Screening crystals of the NiAs type for a target maximum zone-centre phonon frequency without LO shift

The task is to find which of 10 crystals of the NiAs type has a maximum zone-centre phonon frequency without LO shift of 246.47 cm⁻¹, within 9.00 cm⁻¹. The maximum zone-centre phonon frequency without LO shift is calculated for one candidate at a time with PBEsol in CP2K. For each candidate, the volume per atom from earlier calculations is given in the following table.

```
candidate  volume per atom (Å³)
TiBi                       23.8
TaS                        14.9
NbS                        15.6
AuSn                       23.3
TiAs                       17.4
PtBi                       23.4
MnBi                       23.0
NbTe                       21.5
InSn                       29.4
NbSe                       17.5
```

Earlier results show that for crystals of the NiAs type the maximum zone-centre phonon frequency without LO shift is mostly lower when the volume per atom is larger. The choice of candidates follows this trend. For the first candidate, NbTe, the maximum zone-centre phonon frequency without LO shift comes out as 205.61 cm⁻¹. The result is too low. The next candidate therefore has a smaller volume per atom: TiAs, at 17.4 Å³, which gives 279.82 cm⁻¹. A straight line through the last two results places the target at a volume per atom of about 19.2 Å³. Of the remaining candidates, NbSe comes closest, at 17.5 Å³, and gives 240.32 cm⁻¹. The result agrees with the target of 246.47 cm⁻¹ within the tolerance, and this crystal is therefore the one that was sought.